# Searching among crystals of space group I-42d for a chosen cohesive energy

Calculations with AFQMC in the unnamed code with VASP 6.6.1 are made one candidate at a time, to find which of 10 crystals of space group I-42d has a cohesive energy of 4.329 eV/atom, within 0.040 eV/atom. The atoms sit where a prior relaxation with r2SCAN placed them. Known values of mean atomic mass for all candidates are collected below.

```
candidate	mean atomic mass (u)
LiBS2	20.5
NaPN2	20.5
CuBS2	34.6
SnS2	60.9
AgPN2	41.7
LiAlO2	16.5
LiAlS2	24.5
CuPN2	30.6
SnSe2	92.2
AgAsN2	52.7
```

Among crystals of space group I-42d, a higher mean atomic mass has mostly gone together with a lower cohesive energy in earlier results, and that pattern guides the search.

Starting with SnSe2, the calculation gives 3.256 eV/atom. To bring the value up, a crystal with a lower mean atomic mass is chosen: AgAsN2, at 52.7 u. It gives 3.428 eV/atom. Since the value is below the target, LiBS2 follows, its mean atomic mass of 20.5 u being lower. It returns 4.384 eV/atom. Since the value is above the target, LiAlS2 follows, its mean atomic mass of 24.5 u being higher. It returns 4.340 eV/atom. This is the crystal the search was looking for, found after four runs.